Finding a crystal with a given band gap among crystals that contain cadmium

The question is which of 11 crystals that contain cadmium reaches a band gap of 3.451 eV, to within 0.040 eV. Each candidate is calculated separately with HSE06@PBE, using GPAW 26.7.0. The structures used here are not relaxed with the same method. They were relaxed earlier with r2SCAN. The mean atomic mass is known for all candidates and is given below.

```
candidate             mean atomic mass (u)
Cd3Se2S (R3)                            88
ZnCd3Te4 (Cm)                          114
CdP4 (P4_12_12)                         47
AlGaCdSe4 (I-4)                         75
Zn3CdTe2S2 (Cmm2)                       78
Mg3Zn2BeCd2S8 (Cmm2)                    43
ZnCd2HgS4 (P3m1)                        77
MgZn2Cd3O6 (P31m)                       49
Cd6Te5S (P-4m2)                        112
Cd4SiSnO8 (P2/m)                        52
Zn2CdHg2PbS6 (P1)                       87
```

For crystals that contain cadmium, earlier results give a useful rule: when the mean atomic mass is higher, the band gap is mostly smaller. The choice below follows this rule.

The first calculation is for Cd4SiSnO8 and gives 2.172 eV. The result is below the target. The next choice is a crystal with a lower mean atomic mass: Mg3Zn2BeCd2S8, at 43 u. It gives 3.432 eV. This crystal meets the target of 3.451 eV within the tolerance. The search ends here, after two runs.